The task is to find the biaxial strain in the (0001) plane at which the mean nearest-neighbour distance of BaHfAl6Ni4 (P6/mmm) reaches 2.586 Å, within 0.001 Å. SevenNet-0 calculations in SevenNet provide the answer. The setup permits calculations at -2.4, -1.2, 0, +1.2 and +2.4 % and at no other settings.

The first run, at 0 %, gives 2.582 Å.

The current result is too low, and stretching a crystal usually moves its atoms apart. The search therefore tries +1.2 % next and obtains 2.586 Å.

That result meets the tolerance, and the search ends after two runs.